Finding the biaxial strain in the (001) plane that gives Pt8Si7Ge (Pm) a chosen strain normal to the plane

We want the strain normal to the plane of Pt8Si7Ge (Pm) to come to −3.86 %, within 0.40 %, and ask which biaxial strain in the (001) plane achieves this. The answer comes from SevenNet-0 calculations in SevenNet. The choice is restricted to -2.4, -1.2, +1.2 and +2.4 %, since these are the only settings at which a run can be made.

Starting at +1.2 %, we find −1.99 %. So far the value is too high. Physics gives a clear hint here: a crystal that is stretched in a plane usually gets thinner across it. Following that hint, we move to +2.4 % and obtain −3.80 %. This meets the tolerance, and no further runs are needed.